Which biaxial strain in the (001) plane brings the minimum direct gap of SiC3 (P-4m2) to 2.13 eV, within 0.01 eV? Calculations with rSCAN in VASP can answer this. It should be said that the calculations are restricted to -2, -1, 0, +1 and +2 %.

At 0 %, the calculation gives 2.18 eV.

Because the result is too high and the trend is not yet known, I ran a second calculation at +2 %. The result was 2.08 eV.

Linearly, the target would be reached at about +1.0 %. The nearest setting available is +1 %, and it yields 2.13 eV.

With the result inside the tolerance, the search stops at this point.

All of the runs discussed so far are collected in the following table, in the sequence in which they were performed.

```
strain (%)  minimum direct gap (eV)
0                              2.18
2                              2.08
1                              2.13
```